At which strain along [110] under uniaxial stress does the band gap of CaTiO3 (I4/mcm) reach 2.214 eV, within 0.004 eV? To answer this I ran calculations with AM05 in VASP. All structures had first been relaxed with HSE06, and the calculations were made on those. The calculations can only be carried out at -1.5, -0.75, 0, +0.75 and +1.5 %, so the answer is limited to these settings.

The first run, at 0 %, gave 2.273 eV. This value is too high. As one run does not show which way to go, I tried -1.5 % next, which gave 2.297 eV. The last step went the wrong way, so the next run was on the other side, at +1.5 %. It gave 2.216 eV. With this result the target is met within the tolerance, after three runs.